## Searching crystals of space group F-43m for a wanted maximum atomic spin moment

The question was which of 14 crystals of space group F-43m had a maximum atomic spin moment of 3.35 μB, within 0.08 μB. We calculated the maximum atomic spin moment one candidate at a time, with AM05 in VASP.

Each candidate had a volume per atom from previous calculations. These values are listed below.

```json
[
  {"candidate": "MnNiAgGe", "volume per atom (Å³)": 13.786},
  {"candidate": "Fe2CoPb", "volume per atom (Å³)": 13.481},
  {"candidate": "MnCoNi2", "volume per atom (Å³)": 10.879},
  {"candidate": "Fe2CoGe", "volume per atom (Å³)": 11.100},
  {"candidate": "GaFe2Co", "volume per atom (Å³)": 11.153},
  {"candidate": "Fe2CoSn", "volume per atom (Å³)": 12.713},
  {"candidate": "CoNi2Ru", "volume per atom (Å³)": 11.312},
  {"candidate": "MnInNiSn", "volume per atom (Å³)": 17.261},
  {"candidate": "CoNi2Cu", "volume per atom (Å³)": 10.647},
  {"candidate": "MnAlNiSn", "volume per atom (Å³)": 14.919},
  {"candidate": "CoNi2Pd", "volume per atom (Å³)": 11.663},
  {"candidate": "MnFeAgGe", "volume per atom (Å³)": 13.552},
  {"candidate": "MnAgPtGe", "volume per atom (Å³)": 15.203},
  {"candidate": "Fe2CoSi", "volume per atom (Å³)": 10.527}
]
```

We relied on a trend seen in crystals of space group F-43m. Where the volume per atom was larger, the maximum atomic spin moment was mostly larger too. The next candidate was picked on that basis.

1. We started with MnAgPtGe. It gave 3.75 μB.
2. Too high. The next candidate needed a smaller volume per atom. MnNiAgGe had 13.786 Å³ and gave 3.61 μB.
3. A straight line through the last two results put the target at a volume per atom of about 11.154 Å³. Of the crystals left, GaFe2Co came nearest, with 11.153 Å³. It gave 2.52 μB.
4. The linear estimate gave a volume per atom of about 13.158 Å³. Fe2CoPb, at 13.481 Å³, was the nearest candidate left. Its result was 2.72 μB.
5. The result was below the target. We chose MnFeAgGe, whose volume per atom was larger at 13.552 Å³. It gave 3.23 μB.

The search ended without a match. The results so far and the search rule put the wanted volume per atom between 13.552 Å³ and 13.786 Å³. No untried candidate lay in that range. The closest result was that of MnFeAgGe, at 3.23 μB.